### Which of the crystals of space group Pmm2 has the formation energy we want?

Our task is to find, among 9 crystals of space group Pmm2, a crystal whose formation energy is -1.0140 eV/atom, within 0.0600 eV/atom. We use PBE+D3(BJ) in CP2K and calculate one candidate after another. The mean atomic mass is already known for every candidate. Here it is:

| candidate | mean atomic mass (u) |
|---|---|
| MgSn5O6 | 59 |
| ZnCdTeSe | 96 |
| GaInSbN | 80 |
| GaInSbAs | 95 |
| CaS3 | 34 |
| BaSn2PbO6 | 68 |
| CdHgTeSe | 130 |
| GaInSbP | 84 |
| Ca12Si3GeO4 | 35 |

Earlier results tell us something useful about crystals of space group Pmm2: when the mean atomic mass is higher, the formation energy is mostly higher as well. This guides which candidate we pick. For CdHgTeSe, the first one we try, the formation energy is -0.2780 eV/atom. We are above the target, which points to a lower mean atomic mass. The next candidate is ZnCdTeSe, with a mean atomic mass of 96 u, and it gives -0.5327 eV/atom. That is too high, so next we try a crystal with a lower mean atomic mass: GaInSbN, whose mean atomic mass is 80 u. It gives 0.0811 eV/atom. The value for GaInSbN went the wrong way, even though its mean atomic mass suggested otherwise. So the mean atomic mass is not all that counts, and we continue. To bring the value down, we go to a crystal with a lower mean atomic mass: CaS3, at 34 u. This gives -1.0169 eV/atom. This is the one we were after, with the target of -1.0140 eV/atom met, and the search ends after four runs.